### Tuning the volume per atom of MoSi3C4 (Cm) by strain along [001] under uniaxial stress

At which strain along [001] under uniaxial stress does the volume per atom of MoSi3C4 (Cm) reach 11.15 Å³, within 0.01 Å³? This is answered here by calculations with PBE in the unnamed code. For reference, the available settings are -3, -2, -1 and 0 %, and no others.

We begin at 0 %, which gives 11.21 Å³.

The current value is too high. From physics, stretching a crystal usually gives it more volume, so the search steps to −1 %. This gives 11.15 Å³.

The value is now close enough to 11.15 Å³, and the search ends after two runs.